Question: which of the 11 crystals that contain strontium reaches an elastic constant C11 of 324 GPa, within 6 GPa? It is answered by calculating one candidate at a time with SevenNet-l3i5 in SevenNet. Given data: the formation energy of every candidate, taken from earlier calculations.

```
candidate            formation energy (eV/atom)
Sr2AlBiO6 (P4/mmm)                        -2.16
Sr2HfSnO6 (P4/m)                          -2.81
SrSb2O6 (P-31m)                           -1.92
Sr3LiSbO6 (R-3c)                          -2.40
Sr6GaBiO2 (P4/mmm)                        -1.44
SrAl2PbO6 (P4/mmm)                        -2.21
BaSrZr2O6 (Fm-3m)                         -3.21
Sr2ZrPbO6 (P4/mmm)                        -2.40
Sr2GePbO6 (Fm-3m)                         -1.90
Sr3Zr2SnO9 (P4/mmm)                       -2.86
BaSrHf2O6 (Fm-3m)                         -3.37
```

Since earlier results for crystals that contain strontium mostly pair a higher formation energy with a lower elastic constant C11, this trend directs the search.

1. Starting with Sr2AlBiO6, the result is 259 GPa.
2. Below the target: a lower formation energy is needed, and Sr2HfSnO6, at -2.81 eV/atom, gives 245 GPa.
3. Contrary to expectation, the value for Sr2HfSnO6 lies further from the target. Clearly more than formation energy matters, so the search goes on. Since the value is too low, the search moves to a lower formation energy. The choice is BaSrHf2O6 (-3.37 eV/atom), which gives 323 GPa.

This is the crystal that was looked for, so the search ends here.